Target: a band gap of 6.68 eV (tolerance 0.02 eV) for SiO2 (P3_221), adjusted through the biaxial strain in the (0001) plane. Method: r2SCAN, VASP. The computed settings are restricted to -2.4, -1.2, 0, +1.2 and +2.4 %.

A first run was made at 0 %. It gives 6.59 eV.

The value is too low. To determine the direction of change, a second run at +2.4 % was made, which gives 6.43 eV.

The last two results, connected by a straight line, meet the target at about -1.3 %. At -1.2 %, the closest available setting, the result is 6.67 eV.

With this result inside the tolerance, the search is complete. It required three runs.

The runs described above are listed below in the order in which they were performed.

| strain (%) | band gap (eV) |
|---|---|
| 0 | 6.59 |
| 2.4 | 6.43 |
| -1.2 | 6.67 |